For CoRuSi4 (R-3m), the pressure is varied until the density equals 5.68 g/cm³ within 0.01 g/cm³. Each run uses r2SCAN in VASP. For this search, runs are limited to 0, 1.5, 3 and 6 GPa.

Starting point: 0 GPa, with a result of 5.52 g/cm³. So far the result is too low. It is known that pressure raises the density. The next setting is therefore 3 GPa, and it yields 5.60 g/cm³. The last two runs define a straight line that meets the target at about 6.0 GPa. At 6 GPa, the nearest setting available, the result is 5.68 g/cm³. This meets the target of 5.68 g/cm³ within the tolerance, and the search is complete after three runs.